Screening crystals that contain boron for a target minimum direct gap

The search covers 8 crystals that contain boron and looks for a minimum direct gap of 2.603 eV, allowing 0.080 eV. Candidates are calculated singly with PBE, using CP2K. The geometries entering the workflow had already been relaxed using PBEsol, not the method of the property calculations. Each candidate's mean atomic mass is already known and serves as a guide. The values are listed below.

| candidate | structure | mean atomic mass (u) |
|---|---|---|
| AlBP2 | P3m1 | 24.9 |
| Y2AlBN4 | Pm | 34.0 |
| GaBPN | P3m1 | 31.4 |
| LiCuB2C2 | P-3m1 | 19.4 |
| AlBN2 | Pmn2_1 | 16.5 |
| ScInBN3 | Cm | 35.4 |
| B3BiSbAs | P3m1 | 73.0 |
| Li4BN2Cl | P4/mmm | 12.8 |

Among crystals that contain boron, earlier results show that those with a higher mean atomic mass mostly have a smaller minimum direct gap. This guides the choice of the next candidate. The first calculation, for ScInBN3, yields 1.859 eV. With the last result too low, AlBP2 is chosen next for its lower mean atomic mass of 24.9 u. Its calculation gives 1.284 eV. The result for AlBP2 moved away from the target, against the rule of thumb, which shows that mean atomic mass is not all that matters. The search continues. Since the result lies below the target, a crystal with a lower mean atomic mass is taken next: Li4BN2Cl, at 12.8 u, which gives 2.644 eV. The result matches the target of 2.603 eV within the tolerance, so the search stops with this crystal.